Which biaxial strain in the (001) plane gives Ag3Pt (Cu3Au type) a density of 12.866 g/cm³, within 0.007 g/cm³? Runs with r2SCAN in VASP settle the question. Calculations are available only at the following settings: 0, +0.75, +1.5 and +2.25 %.

The run at +1.5 % comes first and gives 12.818 g/cm³. The result is too low, and because stretching a crystal usually lowers its density, the next setting is +0.75 %. It yields 12.863 g/cm³. This is within the tolerance, which ends the search after two runs.